**ZnCdSe2 (P-4m2): band gap as a function of pressure**

Which pressure gives ZnCdSe2 (P-4m2) a band gap of 1.925 eV? The tolerance is 0.010 eV. Runs with HSE06@PBE in GPAW settle this. The crystal structures had been relaxed beforehand with PBEsol. Runs are available only at the following settings: 0, 2, 4 and 6 GPa.

The search starts at 0 GPa. The value there is 1.721 eV.

The first setting tried was the outermost one available. The value it produced was too low. Only one direction is left open. The next run uses 4 GPa and returns 1.925 eV.

This value counts as a match for the target of 1.925 eV. The search ends here.